Goal: among 9 crystals with the half-Heusler structure that contain antimony, find one whose minimum optical phonon frequency is 156 cm⁻¹ within 2 cm⁻¹. Calculations use PET-OMat-S in UPET, one crystal at a time.

Earlier calculations provide the following values of bulk modulus for the candidates.

\begin{tabular}{lr}
\hline
candidate & bulk modulus (GPa) \\
\hline
LiMgSb & 41.25 \\
FeNiSb & 113.07 \\
LuNiSb & 100.70 \\
TaFeSb & 174.58 \\
NbFeSb & 144.90 \\
VOsSb & 142.42 \\
ScPdSb & 101.86 \\
ScPtSb & 108.43 \\
ScNiSb & 104.12 \\
\hline
\end{tabular}

Earlier results show a trend for crystals with the half-Heusler structure that contain antimony. A higher bulk modulus usually comes with a higher minimum optical phonon frequency. We choose candidates with this in mind.

First candidate: ScNiSb, with 196 cm⁻¹. Since the result is too high, the next candidate has a lower bulk modulus: LiMgSb, at 41.25 GPa, giving 127 cm⁻¹. Too low. Next is LuNiSb, whose bulk modulus is higher, at 100.70 GPa. The result is 155 cm⁻¹. The result meets the target of 156 cm⁻¹, so this is our crystal.